Among 11 single layers, a crystal with a minimum direct gap of 0.856 eV, within 0.030 eV, is sought. Each minimum direct gap comes from a revPBE calculation in GPAW 26.7.0, done one candidate after another.

The table below lists the mean nearest-neighbour distance of each candidate, taken from earlier calculations.

| candidate | mean nearest-neighbour distance (Å) |
|---|---|
| ScAsTeSe2 | 2.7689 |
| SnSe2 | 2.7568 |
| PtSe2 | 2.5405 |
| ZnAl2Se4 | 2.4306 |
| ScInTeSe2 | 2.7958 |
| ScSbTeSe2 | 2.8428 |
| WSe2 | 2.5568 |
| WO2 | 2.0586 |
| MoTe2 | 2.7409 |
| ScBiTeSe2 | 2.8739 |
| SnTe | 2.9394 |

Earlier results for single layers show that those with a larger mean nearest-neighbour distance mostly have a smaller minimum direct gap, and this guides the choice.

For the first candidate, WO2, the result is 1.878 eV.

MoTe2 follows, as its mean nearest-neighbour distance of 2.7409 Å is larger and the last result was too high. The result is 1.033 eV.

From a linear estimate through the last two results, the target lies near a mean nearest-neighbour distance of 2.8838 Å. The closest remaining candidate is ScBiTeSe2, at 2.8739 Å, giving 0.826 eV.

The search is complete, since this crystal's result is within the tolerance.